We sought the biaxial strain in the (001) plane at which the volume per atom of InAs (zinc blende) reaches 29.392 Å³, within 0.060 Å³, using PBE calculations in VASP. Runs can be carried out only at -2, -1, 0, +1 and +2 %, with no intermediate settings.

The first run, at 0 %, gives 29.649 Å³. So far the value is too high. It is known that stretching a crystal usually gives it more volume, and the search therefore continues with −1 %, for which we obtain 29.368 Å³. This agrees with the target of 29.392 Å³ within the tolerance, and the search therefore ends here.